Screening crystals that contain arsenic by volume per atom

Which of 9 crystals that contain arsenic has a volume per atom of 15.94 Å³, to within 0.60 Å³? The volume per atom is calculated with MACE-MPA-0 in MACE, one candidate at a time. Below are the candidates and their already known mean atomic mass.

```
candidate,mean atomic mass (u)
In3SbAsP (Cm),95.35
TaAsP4O10 (Pc),33.73
TiAs (rock salt),61.39
Al4GaIn2As6P (Cm),63.41
NaCa4AsO3 (P-6m2),34.02
In2SbAs (P3m1),106.58
Al2InAs3 (P3m1),65.59
SrIn2As2 (P6_3/mmc),93.42
In4SbAsP2 (I-42m),89.74
```

Earlier results suggest a rule for crystals that contain arsenic. Those with a higher mean atomic mass mostly show a larger volume per atom, and the next candidate is picked accordingly.

The search starts with In3SbAsP, whose volume per atom comes out at 30.39 Å³. Too high. The next candidate should have a lower mean atomic mass, so TaAsP4O10 (33.73 u) is tried. It gives 15.13 Å³. A straight line through the two latest results meets the target at a mean atomic mass of about 37.00 u. NaCa4AsO3 (34.02 u) is the nearest still untried, and it gives 23.38 Å³. The search has come to an end with no match for 15.94 Å³. Judging by the results and the rule behind the search, the mean atomic mass ought to be between 33.73 u and 34.02 u. None of the untried candidates sits in that band. Of those tried, TaAsP4O10 was nearest, with 15.13 Å³.